**On the strain along [001] under uniaxial stress at which Mg2SiSnN4 (I-4) attains a set effective hole mass**

At which strain along [001] under uniaxial stress does the effective hole mass of Mg2SiSnN4 (I-4) come to 1.147 mₑ, within 0.005 mₑ? Calculations with PBE, run in Quantum ESPRESSO, are used to answer this. Calculations are possible at -1.6, -0.8, 0, +0.8 and +1.6 % and at no other setting.

At 0 %, the first result is 1.092 mₑ.

This is too low. With one run, the direction is not yet known, so a second run is made at -0.8 %, giving 1.069 mₑ.

A straight line through the last two runs reaches the target at about +1.91 %. The nearest available setting, +1.6 %, gives 1.144 mₑ.

This result lies within the tolerance, so no further runs are needed. Total: three runs.